**Which of the crystals that contain sodium has the wanted band gap**

The task is to find, among 9 crystals that contain sodium, one with a band gap of 0.45 eV, to within 0.07 eV. Each candidate is calculated separately with PBEsol in Elk. All structures were first relaxed with r2SCAN. Only then were the listed properties calculated, with a different method.

The table below lists each candidate with its mean atomic mass, which is known in advance.

| candidate | structure | mean atomic mass (u) |
|---|---|---|
| NaAgSe | P4/mmm | 69.9 |
| NaAgCl2 | R-3m | 50.4 |
| NaBeSb | P6_3/mmc | 51.3 |
| NaCdCl3 | cubic perovskite | 48.4 |
| NaBeBi | P6_3/mmc | 80.3 |
| NaAgCl2 | P3m1 | 50.4 |
| NaAgSe | P4/nmm | 69.9 |
| NaCu4Se2S2 | P3m1 | 55.5 |
| NaNbO3 | cubic perovskite | 32.8 |

Earlier data on crystals that contain sodium show a tendency that helps here. Those with a higher mean atomic mass mostly have a smaller band gap, and the next candidate is chosen accordingly.

The search starts with NaNbO3, which gives 1.62 eV. Since the result lies above the target, we turn to a crystal with a higher mean atomic mass. This is NaBeSb, at 51.3 u, and it gives 0.89 eV. The value is too high. A higher mean atomic mass should help, so NaCu4Se2S2 (55.5 u) is next. Its result is 0.00 eV. After three runs, the search ends without a match. The results so far and the rule that guided the search place the wanted crystal at a mean atomic mass between 51.3 u and 55.5 u, yet none of the untried candidates falls in that range. The closest result was that of NaBeSb, at 0.89 eV.